For AlN (P6_3/mmc), the thickness of a film with (0001) faces is sought at which the ionisation energy equals 5.35 eV within 0.02 eV. The search uses PBE as implemented in VASP. Only the settings 6.3, 10.4, 14.6 and 18.8 Å are available for these runs.

Starting at 18.8 Å yields 5.10 eV. The first run was made at one end of the range of settings, and its value came out too low. Only settings on one side of it therefore remain, so 14.6 Å was run next, giving 5.21 eV. The step helped but fell short, and so 10.4 Å, beyond it, is tried next. It gives 5.34 eV. This falls within tolerance, so the search is complete after three runs.

For reference, the runs are summarised below in the sequence in which they were made.

```
thickness (Å)  ionisation energy (eV)
18.8                             5.10
14.6                             5.21
10.4                             5.34
```